### On the pressure at which HfNbNi2 (P4/mmm) attains a set mean nearest-neighbour distance

The search concerns HfNbNi2 (P4/mmm): which pressure gives a mean nearest-neighbour distance of 2.657 Å, within 0.002 Å? It is carried out with PBE in CP2K. No settings other than 0, 3, 6 and 9 GPa are available for runs.

A first run at 0 GPa gives 2.703 Å. The value so far is too high. Since pressure usually brings the atoms closer together, 3 GPa was run next. It gave 2.683 Å.

A linear estimate from the last two runs puts the target near 6.9 GPa. The closest setting available is 6 GPa, which gives 2.669 Å. The last two runs, joined by a straight line, point to about 8.6 GPa. At 9 GPa, the nearest available, 2.656 Å is obtained. This result lies within the tolerance, so no further runs are needed. Total: four runs.